# Picking a crystal by its maximum zone-centre phonon frequency without LO shift among crystals that contain gallium

The goal: among 10 crystals that contain gallium, find a maximum zone-centre phonon frequency without LO shift of 255.5 cm⁻¹. Within 8.0 cm⁻¹ is fine. The maximum zone-centre phonon frequency without LO shift comes from PBEsol, run in GPAW, candidate by candidate.

We don't have to calculate the mean atomic mass. It's already known for every candidate:

| candidate | mean atomic mass (u) |
|---|---|
| NaGaSe2 (I4/mcm) | 62.7 |
| AlGaNiRu (P4mm) | 64.1 |
| GaCuHg2S4 (I-4) | 82.8 |
| Ga3AlAs4 (P-4m2) | 67.0 |
| NaGa2 (I4/mmm) | 54.1 |
| GaIn2Sb2As (Imm2) | 103.0 |
| TaGaC2 (P6_3mc) | 68.7 |
| GaInSe3 (P6_3/mmc) | 84.3 |
| GaInPt (half-Heusler) | 126.5 |
| Al2GaNi2 (P3m1) | 48.2 |

In crystals that contain gallium, earlier results link the two the other way round. A higher mean atomic mass mostly means a lower maximum zone-centre phonon frequency without LO shift. We let that steer the choice. We start with TaGaC2. Its maximum zone-centre phonon frequency without LO shift comes out at 839.5 cm⁻¹. Too high. So next we want a higher mean atomic mass. That's GaInPt, at 126.5 u. It gives 162.4 cm⁻¹. That's below the target. We go for a lower mean atomic mass: GaIn2Sb2As, with 103.0 u. Result: 220.8 cm⁻¹. Draw a straight line through the last two results. Target at a mean atomic mass of about 89.0 u. So we take GaInSe3, whose mean atomic mass is 84.3 u. That gives 270.3 cm⁻¹. So the search ends without a match. From what we have seen, and from the rule we used, the right crystal would have its mean atomic mass between 84.3 u and 103.0 u. No remaining candidate has that. The closest was GaInSe3, with 270.3 cm⁻¹.